Using PBE in VASP, we calculate the band gap of 11 crystals that contain oxygen one by one until one reaches 0.87 eV within 0.10 eV.

Earlier calculations have already provided the formation energy of every candidate:

```
candidate,structure,formation energy (eV/atom)
Li2MgSb2O7,I4/mmm,-1.664
ScNbPb2O6,Amm2,-2.320
Ta3SbO10,P4mm,-2.325
Al2SnPbO6,Imm2,-2.036
IrO2,rutile,-0.797
GdGaO3,R-3c,-2.619
Li2HfO3,C2/c,-2.841
HfSO,half-Heusler,-1.843
KNaTaNbO6,Pmm2,-2.602
Na2CuSbO4,P-6m2,-1.078
Mg5ZnAl3GaO12,Cm,-2.507
```

In earlier results for crystals that contain oxygen, the band gap is mostly smaller where the formation energy is higher. This is used to pick candidates.

The first calculation, for HfSO, gives 1.28 eV. This is too high, so next is a crystal with a higher formation energy: Li2MgSb2O7, with −1.664 eV/atom. It gives 0.87 eV. The target of 0.87 eV is met, and the search ends with this crystal.